This memo tracks a search through 10 crystals of space group Imm2 that contain germanium for a mean nearest-neighbour distance of 2.6078 Å, within 0.0300 Å. Each candidate is run separately with TPSS in VASP.

The mean atomic mass of each candidate is already known and is listed below.

```
candidate  mean atomic mass (u)
VW3Si4Ge4                 83.78
Si2Ge2PbC                 70.11
Si5GeC4                   26.11
Si2Ge2SnC                 55.36
Ge3C                      57.48
SiGe2SnO8                 35.00
SiGeO4                    27.45
GePb5C4                  115.67
Mg6SiGeSn                 40.58
Si2GeSnO8                 31.29
```

For crystals of space group Imm2 that contain germanium, earlier results point to a trend: the mean atomic mass and the mean nearest-neighbour distance mostly rise together. So a higher mean atomic mass suggests a larger mean nearest-neighbour distance, and we pick accordingly.

For the first candidate, Si2Ge2SnC, the mean nearest-neighbour distance is 2.2452 Å.

Too low. Next is VW3Si4Ge4, whose mean atomic mass is higher at 83.78 u, and it gives 2.6114 Å.

This crystal fits the requirement, which wraps up the search after two runs.